Calculations with PBEsol, run in VASP, are used to find the biaxial strain in the (0001) plane that brings the volume per atom of MgScGaO4 (R3m) to 11.118 Å³, allowing 0.020 Å³ either way. Only certain settings are open to the calculations here, namely -1.6, -0.8, 0, +0.8 and +1.6 %.

At 0 %, the starting point, the result is 11.243 Å³. Because stretching a crystal usually gives it more volume, a value that is too high points towards -0.8 %. Running that setting yields 11.151 Å³. Since the last step helped but did not reach the target, the following run is further along, at -1.6 %, with a result of 11.058 Å³. Neither -1.6 % nor -0.8 % will do, although the target of 11.118 Å³ sits between their results. These are neighbouring settings, so nothing in between is available. The best that can be offered is -0.8 %, at 11.151 Å³, while a linear estimate places the ideal setting near -1.08 %.

For reference, all the runs are gathered in the table that follows, in the order they were made.

| strain (%) | volume per atom (Å³) |
|---|---|
| 0 | 11.243 |
| -0.8 | 11.151 |
| -1.6 | 11.058 |